The biaxial strain in the (001) plane is varied for ZrTiSi2 (Pmn2_1). The aim is a mean nearest-neighbour distance of 2.568 Å, with a tolerance of 0.003 Å. UPET computes each run with PET-OMat-S. Only the following settings can be computed: -2.4, -1.2, 0, +1.2 and +2.4 %.

The search begins at 0 %. This gives 2.543 Å. The value so far is too low. We know that stretching a crystal usually moves its atoms apart. The next setting is therefore +2.4 %. It gives 2.568 Å. The result is close enough to 2.568 Å. No further run is needed.